At which strain along [11-20] under uniaxial stress does ZnCd2Cl6 (P-3m1) reach a band gap of 5.76 eV, to within 0.01 eV? This is settled by PBE0@PBE calculations run in GPAW. Structures were relaxed beforehand with r2SCAN+D3(BJ). Of all possible settings, only 0, +1.5, +3 and +4.5 % can be used in a run.

Run 1, at +3 %, comes out at 5.70 eV.

This falls short of the target, but a single result does not fix the direction, so the second calculation is placed at +1.5 %. It comes out at 5.73 eV.

Drawing a straight line through the two latest results puts the target at about 0.0 %, so 0 % is used as the nearest available setting. Result: 5.76 eV.

That is within tolerance, so the search stops here.